**Selection among crystals that contain aluminium by elastic constant C13**

Among 13 crystals that contain aluminium, we seek one with an elastic constant C13 of 19 GPa within 4 GPa. The elastic constant C13 is calculated for one candidate at a time with PET-OMat-S in UPET.

For each candidate, the volume per atom has been determined in earlier calculations. These values are collected below.

| candidate | structure | volume per atom (Å³) |
|---|---|---|
| Ba2TaAlO6 | P4/mmm | 13.24 |
| GaAlAs2 | P3m1 | 23.67 |
| TaAl3 | I4/mmm | 16.00 |
| Al4Pt3Ir | R3 | 14.66 |
| Al2GaSbAs2 | I-4m2 | 25.79 |
| Al5Cd2 | I4/mmm | 18.63 |
| Al3CuIr | P3m1 | 15.55 |
| ZrAl2Cu | P4/nmm | 16.75 |
| AlGaInSb3 | P6_3mc | 32.25 |
| YAlN2 | P-3m1 | 11.56 |
| ScAlBr6 | R-3 | 28.19 |
| ZrAl8 | I4/mmm | 17.15 |
| Al4Co2RhRu | I4/mmm | 12.59 |

Among crystals that contain aluminium, previous calculations indicate that a larger volume per atom generally accompanies a lower elastic constant C13, and the selection is made accordingly. Calculation of the elastic constant C13 of Al3CuIr, the first candidate, gives 67 GPa. This result is too high, so a crystal with a larger volume per atom is chosen next: Al2GaSbAs2, with a volume per atom of 25.79 Å³. It gives 42 GPa. The value lies above the target. The next candidate, ScAlBr6, has a larger volume per atom of 28.19 Å³ and gives 17 GPa. This crystal is therefore the one sought, and the search ends after three runs.